The question is which pressure gives Zr (hcp) a lattice parameter a of 3.1845 Å, to within 0.0030 Å, and it is answered by PBEsol calculations in VASP. Calculations are available only at 0, 1.5, 3 and 4.5 GPa, so the answer has to be chosen from among these settings.

A first calculation at 1.5 GPa yields 3.1668 Å.

The result up to now is too low. It is known that pressure usually shortens the lattice parameters, so the setting should be changed in that sense, and we therefore try 0 GPa, obtaining 3.1850 Å. The result agrees with 3.1845 Å to within the tolerance, and no further runs are needed.